### Tuning the volume per atom of NiH2SO5 (C2/c) by strain along [001] under uniaxial stress

NiH2SO5 (C2/c): which strain along [001] under uniaxial stress gives a volume per atom of 9.794 Å³, to within 0.007 Å³? Calculations with SevenNet-0 in SevenNet 0.13.0 should answer this. Only -1, 0, +1 and +2 % can be run, and nothing else is available.

Starting at 0 % gives 9.833 Å³.

As the value is too high and stretching a crystal usually gives it more volume, the search moves to −1 %. This gives 9.789 Å³.

Inside the tolerance, so search finished. Total: two runs.